The question is what strain along [1-100] under uniaxial stress brings the band gap of ScGe2SbSe5 (P3m1) to 0.142 eV, give or take 0.020 eV. It is settled by LDA calculations in SIESTA. The available settings are -3, -1.5, 0, +1.5 and +3 %, and no others.

At 0 %, the first calculation gives 0.431 eV. The value is above the target. With only one run the direction is unclear, so +3 % is tried next, giving 0.488 eV. This went the wrong way, so -1.5 % is tried instead. It gives 0.287 eV. The last two runs, joined by a straight line, point to about -4.7 %. The run is made at -3 %, the nearest setting, and gives 0.146 eV. That meets the target of 0.142 eV within the tolerance, so no further runs are needed.